A wanted electron affinity for ZnCdSe2 (R3m) by adjusting the thickness of a film with (11-20) faces

Sought: the thickness of a film with (11-20) faces that brings the electron affinity of ZnCdSe2 (R3m) to 4.38 eV, within 0.04 eV. Each run uses PBE in the unnamed code. Runs are restricted to 4.2, 8.4, 12.6 and 16.8 Å, and the search is confined to these settings.

First, 8.4 Å: the run gives 4.19 eV.
Too low, but the direction is not yet clear from a single run. A second run at 16.8 Å gives 4.48 eV.
Since the target falls between the results at 8.4 Å and 16.8 Å, the next run is at 12.6 Å, between them. It gives 4.37 eV.
Since the result is within the tolerance, the search ends.

For reference, the runs described so far are listed below in the order of their execution.

| thickness (Å) | electron affinity (eV) |
|---|---|
| 8.4 | 4.19 |
| 16.8 | 4.48 |
| 12.6 | 4.37 |